# The minimum direct gap of Mo2Se3S (P-3m1) as a function of biaxial strain in the (0001) plane

Calculations with LDA, run in CP2K, are used to locate the biaxial strain in the (0001) plane at which the minimum direct gap of Mo2Se3S (P-3m1) comes to 1.40 eV, with a tolerance of 0.02 eV. Calculations are available at -1.5, -0.75, 0, +0.75 and +1.5 % and at no other settings.

We begin at +1.5 %, where the calculation yields 1.34 eV. The first run was placed at one end of the range of settings, and its result came out too low. Only settings on one side are left to try, so the search moves to 0 %, which gives 1.49 eV. Fitting a straight line to the last two runs gives an estimate of about +0.90 % for the target. With +0.75 % as the nearest available setting, the result is 1.41 eV. The target of 1.40 eV is thereby met within the tolerance, after three runs in all.